This section looks for a maximum lasting d-shell moment of 1.18 μB among 11 crystals of three elements, with a tolerance of 0.05 μB. Calculations use PBEsol+DMFT in w2dynamics and are done one by one. The crystal structures were relaxed beforehand with r2SCAN. The calculations assume a paramagnet at 600 K.

The table below lists the maximum instantaneous d-shell moment of each candidate from earlier calculations.

```
candidate,structure,max. instantaneous moment of a d shell (μB)
AlNi4Ge3,Im-3m,0.9
VGaSe2,R-3m,2.0
Ta2Al3Ni,P6_3/mmc,1.0
TiZnH6,R-3m,1.6
SrNiO3,P6_3/mmc,1.2
Mn2CoSi,F-43m,3.1
CaTiO3,R-3,1.2
NbMoN2,P-6m2,1.7
ZrTiC2,P-3m1,1.5
ZnNiSb,half-Heusler,0.9
Ir3RuO8,Immm,1.4
```

Earlier data on crystals of three elements show a trend. A larger maximum instantaneous d-shell moment mostly comes with a larger maximum lasting d-shell moment.

First candidate: Ir3RuO8. Result: 0.30 μB. This is too low. A crystal with a larger maximum instantaneous d-shell moment is next: VGaSe2, with 2.0 μB. It gives 0.54 μB. Too low. Next is Mn2CoSi, whose maximum instantaneous d-shell moment is larger at 3.1 μB. The result is 2.77 μB. The search stopped after three runs. According to the results and the search rule, the wanted maximum instantaneous d-shell moment lies between 2.0 μB and 3.1 μB. No untried candidate has a maximum instantaneous d-shell moment in this range. The closest result was 0.54 μB, for VGaSe2.